At which biaxial strain in the (0001) plane does Si3Ge3N8 (R3) attain a minimum direct gap of 3.37 eV, within 0.03 eV? LDA calculations in Quantum ESPRESSO address this. We considered exclusively the values -1.6, -0.8, 0, +0.8 and +1.6 %.

Starting from 0 %, the result is 3.25 eV.
This is too low, and one run does not indicate the direction, so a second run at -0.8 % follows. It gives 3.37 eV.
Agreement with the target of 3.37 eV is within the tolerance, which concludes the search after two runs.